**Setting the minimum direct gap of WMoSe4 (P-6m2) through the biaxial strain in the (0001) plane**

Using GFN1-xTB in tblite, I looked for the biaxial strain in the (0001) plane that brings the minimum direct gap of WMoSe4 (P-6m2) to 1.10 eV, to within 0.01 eV. I should say that runs are possible at -1, 0, +1 and +2 % and at nothing in between.

The first run, at 0 %, gave 1.28 eV.

That is too high, and from one run alone it isn't clear which way to go, so the second run was at +1 %. It gave 1.19 eV.

A linear estimate from the last two runs gives about +2.0 %. The next run was therefore at +2 %, the nearest available setting, with a result of 1.10 eV.

This result is close enough to 1.10 eV, so no further runs are needed. The search took three runs in total.